## Which biaxial strain in the (010) plane gives GaCuTeS (I2_12_12_1) the density we want?

At which biaxial strain in the (010) plane does the density of GaCuTeS (I2_12_12_1) reach 5.455 g/cm³, within 0.005 g/cm³? I answer this with PBE+D3(BJ) calculations in CP2K. For this exercise, runs are possible at -2.4, -1.6, -0.8 and 0 % only.

I begin with 0 %, which yields 5.352 g/cm³.

The value so far is too low. Since stretching a crystal usually lowers its density, I know which side to search on, and I try −0.8 % next. It gives 5.385 g/cm³.

According to a linear estimate from the last two runs, about −2.50 % should hit the target. The nearest available choice is −2.4 %. It yields 5.455 g/cm³.

That is close enough to 5.455 g/cm³, and the search ends.